Which of 12 crystals of space group Amm2 that contain bismuth has a mean nearest-neighbour distance of 2.55 Å, within 0.03 Å? The mean nearest-neighbour distance is calculated for one candidate at a time, with MACE-MPA-0 in MACE.

The table below gives the known mean atomic mass of every candidate.

| candidate | mean atomic mass (u) |
|---|---|
| K2TaBiO6 | 56.4 |
| SnPbBi2Cl2O4 | 87.9 |
| AlFeBi2O6 | 59.7 |
| Ba2NbBiO6 | 67.3 |
| Ni5CuBi2 | 96.9 |
| K4Bi2O5 | 59.5 |
| Ca8Bi3PO2 | 72.2 |
| Sr2NbBiO6 | 57.3 |
| KTi2BiO6 | 44.0 |
| Ca2NbBiO6 | 47.8 |
| GaIn3BiAs3 | 106.0 |
| K4BiAsO5 | 47.3 |

Earlier results for crystals of space group Amm2 that contain bismuth suggest a rule. A higher mean atomic mass mostly comes with a larger mean nearest-neighbour distance. Candidates were chosen with this in mind.

1. The first calculation, for Ca2NbBiO6, gives 2.02 Å.
2. This is too low. A crystal with a higher mean atomic mass is next. This is SnPbBi2Cl2O4, with a mean atomic mass of 87.9 u. It gives 2.50 Å.
3. A straight line through the last two results puts the target at a mean atomic mass of about 92.1 u. Of the remaining candidates, Ni5CuBi2 comes nearest, with 96.9 u. It gives 2.56 Å.

This crystal is the one sought. The search needed three runs in total.